Search over thickness of a film with (101) faces for a chosen band gap of BaSrH4 (P4/mmm)

Target: a band gap of 1.29 eV for BaSrH4 (P4/mmm), within 0.06 eV. Calculations with PBE in FLEUR MaX-R8.1 search over thickness of a film with (101) faces. Available settings for runs: 3.5, 7.1, 10.6 and 14.1 Å, and none in between.

The first run, at 7.1 Å, gives 2.00 eV.

That is too high, and one run does not show which way to go. A second run at 14.1 Å gives 1.32 eV. This is within tolerance of the target, 1.29 eV, and the search ends after two runs.